# Finding the pressure that gives Ge2Pb5C3 (P3m1) a chosen density

Let me now determine at which pressure the density of Ge2Pb5C3 (P3m1) equals 9.14 g/cm³ to within 0.02 g/cm³. I calculate it with PBEsol, running GPAW. Keep in mind that the only settings I am able to compute are 0, 0.5, 1 and 1.5 GPa.

My first calculation is at 0 GPa. It gives 8.93 g/cm³. The current result is too low. I use the fact that pressure raises the density, so 0.5 GPa is the natural next step. It gives 9.02 g/cm³.

The linear estimate from the last two runs is about 1.17 GPa. The nearest setting I can use is 1 GPa, and there I obtain 9.10 g/cm³. I have not gone far enough yet, although the direction is right. At 1.5 GPa I get 9.21 g/cm³. I end the search without a match. Settings 1 GPa and 1.5 GPa bracket 9.14 g/cm³, yet both miss it by more than the tolerance. I report 1 GPa, the closer one, with 9.10 g/cm³, and note that linear interpolation puts the target near 1.18 GPa.